### Adjusting strain along [0001] under uniaxial stress to obtain a given density for AlNiCu2 (R-3m)

Aim: the strain along [0001] under uniaxial stress that brings the density of AlNiCu2 (R-3m) to 7.410 g/cm³, within 0.004 g/cm³. Method: PBEsol in Quantum ESPRESSO 7.5. The protocol allows runs at 0, +0.75, +1.5 and +2.25 % and at no other settings.

I begin with a run at +2.25 % and obtain 7.346 g/cm³.

The result so far is too low. Since stretching a crystal usually lowers its density, I move to +0.75 %, which gives 7.408 g/cm³. This is within the tolerance, so I stop here.